Exercise: which of 11 crystals with the wurtzite structure has a mean nearest-neighbour distance of 2.8608 Å, within 0.0300 Å? The mean nearest-neighbour distance is calculated with PET-OMat-S in UPET 0.3.1, one candidate at a time.

The candidates, with their known mean atomic mass:

```
candidate  mean atomic mass (u)
SiGe                       50.4
InSb                      118.3
ZnS                        48.7
CdSb                      117.1
GaAs                       72.3
MoN                        55.0
InBi                      161.9
NiS                        45.4
ZrS                        61.6
MnSe                       67.0
ZnSe                       72.2
```

For crystals with the wurtzite structure, earlier results show that those with a higher mean atomic mass mostly have a larger mean nearest-neighbour distance, so the choice follows mean atomic mass.

1. The first candidate is ZnS, with a mean nearest-neighbour distance of 2.3589 Å.
2. To bring the value up, we choose a higher mean atomic mass. CdSb has 117.1 u and gives 2.8026 Å.
3. By a straight line through the last two points, the target needs a mean atomic mass near 126.1 u. InSb, with 118.3 u, is closest among the rest and yields 2.8717 Å.

The search ends at InSb, which gives 2.8717 Å, after three runs.